On the pressure required for a given maximum zone-centre phonon frequency without LO shift in LiBi (P4/mmm)

Using GPAW and PBEsol, a series of runs was performed on LiBi (P4/mmm) to locate the pressure at which its maximum zone-centre phonon frequency without LO shift equals 312.39 cm⁻¹ within 2.00 cm⁻¹. The setting may take the values 0, 1, 2 and 4 GPa and no others.

Starting at 0 GPa, the calculation returns 269.90 cm⁻¹. The value from the first run, taken at an end of the range, was too low. Since the search cannot go further in that direction, it proceeds to 2 GPa, where the value is 293.62 cm⁻¹. A straight line through the last two runs reaches the target at about 3.6 GPa. The nearest available setting, 4 GPa, gives 312.51 cm⁻¹. This value meets the target within the tolerance, and the search is therefore complete.